Which biaxial strain in the (0001) plane gives Si3C (R3m) the wanted Fermi velocity

We search for the biaxial strain in the (0001) plane that brings the Fermi velocity of Si3C (R3m) to 7.26 ×10⁵ m/s, allowing 0.10 ×10⁵ m/s, using PBE in GPAW. Calculations can be done at -2.4, -1.2, 0, +1.2 and +2.4 % only, which sets the resolution of the answer.

Starting from 0 %, the calculation returns 6.52 ×10⁵ m/s. The first value is too low, and one point gives no direction. The run at −1.2 % returns 7.21 ×10⁵ m/s. This is within the tolerance, so the search stops here.